The task is to find, among 14 crystals of four elements, a crystal with a degree of spin polarisation near the Fermi level of 53.63 %, to within 3.00 %. Each candidate is calculated separately with SCAN in VASP. The crystal structures were relaxed beforehand with PBE, a different method from the one used for these values. We start from what is known. The following table lists the mean atomic mass of each candidate.

| candidate | structure | mean atomic mass (u) |
|---|---|---|
| Ba2MnNiO6 | P4/mmm | 48.4 |
| FeAgTeO | R3m | 76.8 |
| K2FeCuF6 | P4/mmm | 31.2 |
| MnCoNiPt | P4mm | 91.9 |
| RbMnCuN2 | P-4m2 | 46.4 |
| ZrTiCoSi2 | I-4m2 | 50.8 |
| ZrHfCr2N4 | Cmmm | 53.7 |
| Mn2BiSbO6 | Cm | 53.7 |
| CdNiAg3Se4 | P-43m | 90.1 |
| AlInCo4Ru2 | R-3m | 72.5 |
| ScRuBi2O6 | R3 | 66.0 |
| Sr2RuSnO6 | P4/mmm | 49.1 |
| HfCrCN | R3m | 64.1 |
| Ca2NbRuO6 | I4/m | 37.0 |

In earlier results for crystals of four elements, crystals with a higher mean atomic mass mostly show a lower degree of spin polarisation near the Fermi level. The choice of candidate follows this trend.

The search opens with FeAgTeO, whose degree of spin polarisation near the Fermi level turns out to be 47.94 %.

We are below the target, so the next crystal should have a lower mean atomic mass. AlInCo4Ru2 fits, with 72.5 u, and gives 11.05 %.

The result for AlInCo4Ru2 moved away from the target, against the rule of thumb. So the mean atomic mass is not all that matters. The search goes on. We are below the target, so the next crystal should have a lower mean atomic mass. Ba2MnNiO6 fits, with 48.4 u, and gives 67.79 %.

We are above the target, so the next crystal should have a higher mean atomic mass. ZrHfCr2N4 fits, with 53.7 u, and gives 24.03 %.

A linear estimate from the last two results points to a mean atomic mass of about 50.1 u. Among the remaining crystals, ZrTiCoSi2 is closest at 50.8 u, and it yields 52.46 %.

The result lies within the tolerance, so we have found the crystal we wanted after five runs.